Elastic constant C33 across crystals that contain silver and the search for a target value

Which of these 10 crystals that contain silver has an elastic constant C33 of 121 GPa, within 4 GPa? To find out, I calculate the elastic constant C33 for one candidate at a time with EAM in LAMMPS. The table below lists the mean nearest-neighbour distance for each candidate, taken from earlier calculations.

```json
[
  {"candidate": "AlCoAg", "structure": "P3m1", "mean nearest-neighbour distance (Å)": 2.68},
  {"candidate": "Al6Ag", "structure": "R-3", "mean nearest-neighbour distance (Å)": 2.85},
  {"candidate": "Cu3Ag2", "structure": "R-3m", "mean nearest-neighbour distance (Å)": 2.62},
  {"candidate": "CoNi3Ag4", "structure": "R3m", "mean nearest-neighbour distance (Å)": 2.66},
  {"candidate": "Ag5Pt", "structure": "P-3m1", "mean nearest-neighbour distance (Å)": 2.82},
  {"candidate": "Cu3AgPt2", "structure": "P3m1", "mean nearest-neighbour distance (Å)": 2.59},
  {"candidate": "Ag3Au5", "structure": "I4/mmm", "mean nearest-neighbour distance (Å)": 2.85},
  {"candidate": "Al5Ag3", "structure": "P4/mmm", "mean nearest-neighbour distance (Å)": 2.86},
  {"candidate": "Ta2Ag", "structure": "I4/mcm", "mean nearest-neighbour distance (Å)": 2.66},
  {"candidate": "Ag5Pt3", "structure": "R-3m", "mean nearest-neighbour distance (Å)": 2.78}
]
```

The choice was guided by earlier results for crystals that contain silver, where those with a larger mean nearest-neighbour distance mostly had a lower elastic constant C33. The first calculation, for Al6Ag, gave 130 GPa. Too high, so the search moved to a larger mean nearest-neighbour distance. The next candidate, Al5Ag3 with 2.86 Å, gave 123 GPa. That matches the target of 121 GPa within the tolerance, so this is the crystal I was looking for. It took two runs to find it.